At which strain along [0001] under uniaxial stress does the uniaxial stress of BaGa2H2 (P-3m1) come to 1.90 GPa, within 0.20 GPa? This is determined here with r2SCAN calculations carried out in VASP 6.6.1. Only the settings -3, -1.5, +1.5 and +3 % are available for the runs.

Starting at +1.5 %, the calculation returns 0.87 GPa.

More stretching needs more tensile stress, as is known from physics. With the current value too low, this fixes the side on which the next setting lies, and +3 % was therefore run. Its result was 1.77 GPa.

This is within the tolerance, and the search ends here after two runs.